Tuning ZnSe (wurtzite) to a set volume per atom through the biaxial strain in the (0001) plane

This entry searches for the biaxial strain in the (0001) plane at which ZnSe (wurtzite) has a volume per atom of 23.2 Å³, within 0.1 Å³. All runs use PET-MAD-S 1.6 in UPET 0.3.1. Runs are available only at -2, -1, 0, +1 and +2 %.

The first run is at 0 %. It gives 22.8 Å³.

So far the value is too low. The search moves to +1 % because stretching a crystal usually gives it more volume. Result: 23.1 Å³. That is close enough to 23.2 Å³. Search done after two runs.